Which of 10 films with (110) faces has a work function of 4.7 eV, within 0.1 eV? To answer this, PBEsol calculations in SIESTA were run for one candidate at a time. For reference, the candidates' mean nearest-neighbour distances from earlier calculations were as follows.

| candidate | crystal structure | film | mean nearest-neighbour distance (Å) |
|---|---|---|---|
| LaMg3(110) | Fm-3m | 10.5 Å | 3.197 |
| TiZn(110) | CsCl type | 11.0 Å | 2.673 |
| ScBi(110) | rock salt | 14.7 Å | 2.943 |
| LiAg2Sn(110) | Heusler | 4.6 Å | 2.787 |
| MgPd(110) | CsCl type | 4.5 Å | 2.684 |
| CdO(110) | rock salt | 10.1 Å | 2.283 |
| Ni2AuPt(110) | – | 8 Å, Au at the surface | 2.547 |
| AgRu3(110) | P4/mmm | 7.6 Å | 2.590 |
| WMo(110) | – | 9 Å, Mo at the surface | 2.659 |
| V(110) | bcc | 10.6 Å | 2.496 |

The search drew on earlier results for films with (110) faces, in which a larger mean nearest-neighbour distance mostly coincided with a smaller work function. For MgPd(110), the first candidate, the result was 3.6 eV. Too low. A smaller mean nearest-neighbour distance was sought, and CdO(110), at 2.283 Å, gave 4.7 eV. This crystal met the target, so the search stopped here.